Among 11 crystals that contain mercury, I looked for one with a formation energy of −0.40 eV/atom, within 0.04 eV/atom, calculating the formation energy with PBEsol in Quantum ESPRESSO for one candidate at a time.

The table below lists the mean nearest-neighbour distance of each candidate, as known from earlier calculations.

| candidate | structure | mean nearest-neighbour distance (Å) |
|---|---|---|
| ZnCd2HgS4 | P3m1 | 2.45 |
| Mg3HgSeS3 | P3m1 | 2.48 |
| Mg5HgTe3S3 | P3m1 | 2.57 |
| Cd2HgTeS2 | P3m1 | 2.57 |
| MgHg2AsP | P3m1 | 2.70 |
| Hg4Te3Se | R3m | 2.76 |
| HgPbO3 | R-3c | 2.18 |
| ZnHgSe2 | P3m1 | 2.50 |
| La2HgSnO6 | P4/mmm | 2.20 |
| CoHgPb2O4 | P4/mmm | 2.17 |
| Hg2Pb3Te5 | C2/m | 3.09 |

The search was guided by a trend seen in earlier results for crystals that contain mercury, namely that a larger mean nearest-neighbour distance mostly comes with a higher formation energy.

The first candidate was Mg3HgSeS3, for which the formation energy came out as −1.05 eV/atom. To bring the value up, the next crystal needed a larger mean nearest-neighbour distance. I took Hg4Te3Se, with 2.76 Å, and the result was −0.13 eV/atom. On a straight line through the two latest results, the target corresponds to a mean nearest-neighbour distance of about 2.68 Å. Among the remaining crystals, MgHg2AsP is closest at 2.70 Å. It gave −0.01 eV/atom. This went against the rule of thumb: with MgHg2AsP, the value moved further from the target. Evidently the mean nearest-neighbour distance is not the only factor, and I continued. As the value was too high, I moved to ZnHgSe2, whose mean nearest-neighbour distance of 2.50 Å is smaller. It gave −0.39 eV/atom. This crystal is therefore the one sought, found after four runs.